This search looks among 11 crystals that contain tellurium for one with a shear modulus of 12.6 GPa, within 0.6 GPa. Candidates are calculated one by one with MACE-MPA-0 in MACE. Earlier calculations report the volume per atom for all candidates. The values are collected in the following table.

```
candidate            volume per atom (Å³)
Sc3CuTe2S3 (P-62m)                   33.2
CoNi2TeO6 (R3)                       11.0
Mg3CdTe3Se (Pmm2)                    33.1
LaTeO (Cmce)                         23.3
MgZn5TeS5 (P3m1)                     22.1
Li3TaTe2Se2 (F-43m)                  33.6
Co3Bi2Te2 (C2/m)                     22.9
NaGa2AgTe4 (I-4)                     33.6
GaBiTe3 (C2/m)                       31.9
Ge2TeSe (R3m)                        25.8
Zr2TiSnTe8 (P2/m)                    33.4
```

For crystals that contain tellurium, earlier results link the volume per atom and the shear modulus. A larger volume per atom mostly means a lower shear modulus. The choice of candidates follows this rule.

1. For Li3TaTe2Se2, the first candidate, the calculated shear modulus is 6.9 GPa.
2. This is under the target. Next is GaBiTe3, with a smaller volume per atom of 31.9 Å³. The result is 9.8 GPa.
3. The result is below the target. The next choice is Ge2TeSe, with a smaller volume per atom of 25.8 Å³. It gives 12.5 GPa.

The value fits the target within the tolerance. The search ends after three runs.